Finding a crystal with a target formation energy among crystals that contain strontium

We have 11 crystals that contain strontium and want one with a formation energy of −2.56 eV/atom, give or take 0.10 eV/atom. Each candidate gets its own r2SCAN calculation in VASP 6.6.1.

Each candidate's mean nearest-neighbour distance comes from earlier calculations and appears in the table below.

| candidate | structure | mean nearest-neighbour distance (Å) |
|---|---|---|
| Sr2TaInO6 | P4/mmm | 2.150 |
| Sr3HfNb2O9 | Cmmm | 2.190 |
| RbSrCl3 | P4/mbm | 2.969 |
| Sr3ZrRuO7 | I4mm | 2.151 |
| BaSrZrTiO6 | Pmm2 | 2.120 |
| Sr2ZrHfP4 | Imma | 2.738 |
| SrSc2TiO6 | R32 | 1.968 |
| Sr2HgB2O6 | R-3m | 1.709 |
| SrBi2S6 | P-31m | 2.668 |
| SrCa3 | Cu3Au type | 4.036 |
| Sr3Ca5In2Bi2 | Fmm2 | 3.274 |

For crystals that contain strontium, earlier results link the two properties: where the mean nearest-neighbour distance is larger, the formation energy is mostly higher too. That pattern steers the search.

We begin with SrCa3, which gives 0.01 eV/atom. Since the value lies above the target, we choose SrBi2S6 for its smaller mean nearest-neighbour distance, 2.668 Å. Its result is −0.39 eV/atom. Too high. We turn to Sr2HgB2O6, whose mean nearest-neighbour distance is smaller at 1.709 Å, and obtain −2.48 eV/atom. That matches the target of −2.56 eV/atom, and the search ends after three runs.